Calculations with r2SCAN+rVV10 in VASP are used to find, among 13 films with (11-20) faces, one whose ionisation energy equals 5.520 eV within 0.100 eV. One candidate is calculated at a time. The geometries used here were obtained from an earlier relaxation with PBEsol.

The band gap of each candidate is known from earlier calculations and is listed below.

| candidate | crystal structure | film | band gap (eV) |
|---|---|---|---|
| LiGaS2(11-20) | – | 8 Å, S at the surface | 2.568 |
| SrCaO2(11-20) | P-6m2 | 8.5 Å | 1.276 |
| Ge2SnSe2S(11-20) | P3m1 | 5.9 Å | 0.543 |
| MgSnN2(11-20) | R3m | 3.4 Å | 1.481 |
| BaHfN2(11-20) | R3m | 9.1 Å | 0.608 |
| MgO(11-20) | wurtzite | 9.9 Å | 3.692 |
| AlGaInAs3(11-20) | P3m1 | 6.2 Å | 0.552 |
| Ge3Sn(11-20) | R3m | 4.2 Å, H-capped | 1.933 |
| Al2CO(11-20) | P-6m2 | 6.9 Å | 2.652 |
| Ga4SbAsN2(11-20) | – | 7 Å, Sb at the surface | 0.763 |
| SnPbTeS(11-20) | R3m | 8.6 Å | 1.024 |
| Li2Ga2S3O(11-20) | – | 8 Å, O at the surface | 2.709 |
| Si6SnC(11-20) | R3m | 3.7 Å | 0.213 |

Among films with (11-20) faces, a larger band gap has mostly gone with a higher ionisation energy in earlier results, and the search uses this as a guide. The first calculation, for AlGaInAs3(11-20), yields 5.340 eV. Too low, so the search moves to a larger band gap. Ga4SbAsN2(11-20), with 0.763 eV, gives 4.901 eV. Ga4SbAsN2(11-20) moved the result away from the target, showing that the band gap is not all that matters. Since the result is below target, SrCaO2(11-20) is chosen for its larger band gap of 1.276 eV. It gives 2.481 eV. The result for SrCaO2(11-20) does not follow the rule of thumb and lies further from the target. The band gap alone is thus an incomplete guide. Since the result is below target, MgO(11-20) is chosen for its larger band gap of 3.692 eV. It gives 5.948 eV. To bring the result down, a crystal with a smaller band gap is chosen, namely Al2CO(11-20) at 2.652 eV, and it yields 5.449 eV. The result is close enough to 5.520 eV, so this is the crystal that was looked for. The search took five runs.